We have 15 crystals of space group P4/mmm that contain oxygen, and we want to find one with a mean nearest-neighbour distance of 2.15 Å, within 0.01 Å. The mean nearest-neighbour distance is calculated with SevenNet-l3i5 in SevenNet, one candidate at a time.

The table below lists the mean atomic mass of each candidate, which is already known:

| candidate | mean atomic mass (u) |
|---|---|
| Ba2GaSbO6 | 56.2 |
| LiNb2BiO6 | 49.8 |
| Ba2ScBiO6 | 62.5 |
| BaTi2SnO6 | 44.8 |
| Sr2TiMnO6 | 37.4 |
| Zr3TiO8 | 37.5 |
| DyBi2BrO4 | 90.5 |
| La2MgSiO6 | 42.6 |
| Ca2NbSnO6 | 38.8 |
| Ba2HfVO6 | 60.0 |
| KZr2BiO6 | 52.7 |
| RbLaRu2O6 | 52.3 |
| Ca2TiVO6 | 27.5 |
| BaTaAsO2 | 85.0 |
| Sr2CaHf3O9 | 59.7 |

Let us use what is already known about crystals of space group P4/mmm that contain oxygen. For these crystals, earlier results show that a higher mean atomic mass mostly comes with a larger mean nearest-neighbour distance, and this helps us decide which candidate to try.

We begin the search with La2MgSiO6. The result is 2.00 Å. Too low. So the next pick has a higher mean atomic mass. Ba2ScBiO6, with 62.5 u, gives 2.28 Å. A linear estimate from the last two results suggests a mean atomic mass of about 53.3 u. Among the crystals still left, KZr2BiO6 is nearest, at 52.7 u. Its result is 2.25 Å. The result is above the target. Moving to a lower mean atomic mass leads to BaTi2SnO6, whose mean atomic mass is 44.8 u. The calculation gives 2.15 Å. Because this result is within the tolerance, this crystal is the one we were looking for.